Which of 11 crystals of three elements has an elastic constant C11 of 249 GPa, within 10 GPa? Candidates are calculated one at a time with rVV10 using VASP.

Previously calculated values of the mean nearest-neighbour distance are shown below. Each row is one candidate.

```
candidate         structure  mean nearest-neighbour distance (Å)
Hf3Te5Se                 R3                                2.824
MgSc2Se4               R-3m                                2.572
HfPbO3     cubic perovskite                                2.254
WTeSe                P6_3mc                                2.652
ZrTeSe               P6_3mc                                2.813
BaSiO3     cubic perovskite                                2.082
PbZrO3     cubic perovskite                                2.272
B2PN                  P-6m2                                1.691
W3MoTe8               P-6m2                                2.773
GeSnSe2              P4/mmm                                2.976
Ge4SeS3                 R3m                                2.579
```

Earlier results for crystals of three elements show a trend. Those with a larger mean nearest-neighbour distance mostly have a lower elastic constant C11. This trend guides the choice of candidates. Candidate one is GeSnSe2. Its calculated elastic constant C11 is 93 GPa. The result is below the target. The next candidate should have a smaller mean nearest-neighbour distance. That is Ge4SeS3, at 2.579 Å, which gives 94 GPa. The value is too low. The next crystal, BaSiO3, has a smaller mean nearest-neighbour distance of 2.082 Å. The result is 244 GPa. This crystal reaches 249 GPa within the tolerance. The search stops here.